The aim was a density of 9.4 g/cm³ for Al6Co2Ni3Cu (Pmm2), with a tolerance of 0.2 g/cm³, reached by varying the share of Ni replaced by Pt. All runs were done in UPET at the PET-OMat-S level. Runs were available for 0, 33.3, 66.7 and 100 %, and only for these.

Starting at 0 %, the calculation returned 6.0 g/cm³. The value from the first run was too low. That run had used an extreme setting, so all remaining settings lay on one side of it, and 66.7 % came next, giving 8.4 g/cm³. A linear estimate from the last two runs put the target at about 94 %. The run was made at 100 %, the closest setting available, and gave 9.5 g/cm³. With 9.5 g/cm³ at 100 %, the target of 9.4 g/cm³ was met. In total, three runs were made.

The runs described above are listed below in the order in which they were carried out.

```
share replaced (%)  density (g/cm³)
0                               6.0
66.7                            8.4
100                             9.5
```